Choosing the strain along [0001] under uniaxial stress that gives Li2NbBiO6 (R3) a target effective hole mass

The task: find the strain along [0001] under uniaxial stress at which Li2NbBiO6 (R3) has an effective hole mass of 2.027 mₑ, give or take 0.006 mₑ. Each trial is an LAK calculation run in VASP. The atomic positions and cell shapes were taken from a relaxation with LDA. Keep in mind that results can be obtained for -1, 0, +1 and +2 % only, so those are the settings we can check.

We start at 0 %. The result is 2.013 mₑ. Since the result is too low and one point says nothing about the trend, we also try +1 %. This gives 1.948 mₑ. The last step went the wrong way, so we try −1 %, on the other side. This gives 2.044 mₑ. Settings −1 % and 0 % sit next to each other and bracket the target of 2.027 mₑ, but both results fall outside the tolerance. So there is no setting to report, only the closest one, 0 %, which gives 2.013 mₑ. Interpolating linearly between the two gives an estimate of about −0.5 %.